# Setting the minimum optical phonon frequency of LiBSe2 (P3m1) by adjusting the biaxial strain in the (0001) plane

We want the biaxial strain in the (0001) plane at which LiBSe2 (P3m1) has a minimum optical phonon frequency of 56.67 cm⁻¹, give or take 0.80 cm⁻¹, and find it with revPBE+D3(BJ) in CP2K 2026.2. Only the settings -1.5, 0, +1.5 and +3 % are available for runs.

We start at 0 %, which gives 47.12 cm⁻¹.

That falls short of the target. To find out which way to go, we add a run at +3 %, and it gives 40.89 cm⁻¹.

The last step went the wrong way, so the next run is at -1.5 %, on the other side. It gives 56.86 cm⁻¹.

That meets the target: at -1.5 %, the value is 56.86 cm⁻¹, close enough to 56.67 cm⁻¹, after three runs in all.